A crystal with an electron affinity of 0.87 eV, to within 0.10 eV, is to be found among 11 films with (10-10) faces that contain nitrogen. Each candidate is calculated in turn with HSE06 in VASP 6.6.1. The structures used here were obtained beforehand by relaxation with PBEsol.

The following table lists the candidates together with their band gap, taken from earlier calculations.

```
candidate	crystal structure	film	band gap (eV)
Sc5AlN6(10-10)	P31m	5.4 Å	1.782
Sc2Al3GaN6(10-10)	–	9 Å, Sc at the surface	2.894
InN(10-10)	wurtzite	6.1 Å	1.364
GaInN2(10-10)	R-3m	5.4 Å	0.254
Al4As3N(10-10)	–	14 Å, N at the surface	1.646
Al3GaIn2N6(10-10)	–	9 Å, In at the surface	2.193
BN(10-10)	wurtzite	6.6 Å	5.550
AlN(10-10)	wurtzite	10.8 Å	3.856
Al5GaN6(10-10)	–	9 Å, Al at the surface	4.090
Sn3N4(10-10)	P6_3/m	7.6 Å	0.417
ScAlN2(10-10)	R-3m	3.5 Å	2.524
```

For films with (10-10) faces that contain nitrogen, earlier results indicate that the electron affinity mostly falls as the band gap rises. Candidates were therefore chosen on this basis.

The first candidate is ScAlN2(10-10), and its electron affinity comes out as 2.32 eV.

The last value lies above the target. Moving to a larger band gap, Al5GaN6(10-10) (4.090 eV) is calculated, and 2.59 eV is obtained.

Contrary to the rule of thumb, Al5GaN6(10-10) lies further from the target. The band gap alone therefore does not decide the result, and the search goes on. A crystal with a larger band gap is required, as the last value is too high. BN(10-10), whose band gap is 5.550 eV, yields 0.93 eV.

The target of 0.87 eV is matched within the tolerance by this crystal, and the search was closed after three runs.